The aim is to find, among 12 crystals that contain oxygen, one with a minimum direct gap of 1.915 eV, give or take 0.100 eV. Candidates are calculated one by one with PBEsol+D3(BJ) in GPAW. The structures used here had been relaxed beforehand with a different method, PBE. Already known for all candidates is the mean atomic mass, listed below.

\begin{tabular}{lrr}
\hline
candidate & structure & mean atomic mass (u) \\
\hline
BSbO3 & P2\_1/m & 36.1 \\
Au2SbAsO8 & C2 & 59.9 \\
Ba2MgB6O12 & R-3 & 26.5 \\
RbClO3 & R3m & 33.8 \\
Mg2Al2O5 & P-1 & 20.3 \\
CaSb2O6 & P-31m & 42.2 \\
Rb2SnO2 & P2\_12\_12\_1 & 64.3 \\
AlGa3O6 & Cm & 33.2 \\
ZnO & zinc blende & 40.7 \\
SiO2 & Fd-3m & 20.0 \\
SiO2 & P3\_221 & 20.0 \\
SnC2O6 & C222 & 26.5 \\
\hline
\end{tabular}

In earlier results for crystals that contain oxygen, a smaller minimum direct gap mostly came with a higher mean atomic mass, so the mean atomic mass serves as a guide.

First up is BSbO3, which gives 3.925 eV. The result is above the target. Moving to a higher mean atomic mass, we try Au2SbAsO8 (59.9 u), which gives 1.857 eV. That is a match, which ends the search after two runs.